# Finding the share of S replaced by Se that gives SiS2 (single layer) a chosen lattice parameter a

For SiS2 (single layer), the goal is a lattice parameter a of 6.028 Å, with a tolerance of 0.020 Å. The setting to vary is the share of S replaced by Se, and each run is a PBE calculation in the unnamed plane-wave code. The available runs cover 0, 12.5, 50, 75 and 100 % and nothing in between.

We start at 100 % and obtain 6.279 Å. An extreme setting was tried first, and the result was too high. The settings on the far side of it do not exist, so the search turns to 75 %. This run gives 6.120 Å. A linear estimate based on the last two runs lands at about 61 %, so the next run uses 50 %, the nearest available setting. It gives 6.119 Å. The last step was in the right direction but too small. Pushing on to 0 % gives 5.935 Å. Drawing a straight line through the last two points puts the target near 25 %. The closest setting we can use is 12.5 %, and it yields 6.030 Å. This lies close enough to the target to end the search.